The question is which thickness of a film with (110) faces gives LiBi (P4/mmm) a density of states near the Fermi level of 0.39 states/eV per atom, within 0.01 states/eV per atom. It is answered by calculations with PBEsol, carried out in VASP 6.6.1. Calculations are available only at the following settings: 7.1, 11.8, 16.5 and 21.3 Å.

The first run, at 7.1 Å, gives 0.46 states/eV per atom. With the first value too high at an end of the available range, all remaining settings lie on one side of it. Next comes 16.5 Å, at which the result is 0.30 states/eV per atom. The target is enclosed by the runs at 7.1 Å and 16.5 Å, so the search moves to 11.8 Å. This gives 0.39 states/eV per atom. The result agrees with the target of 0.39 states/eV per atom within the tolerance, so the search stops here.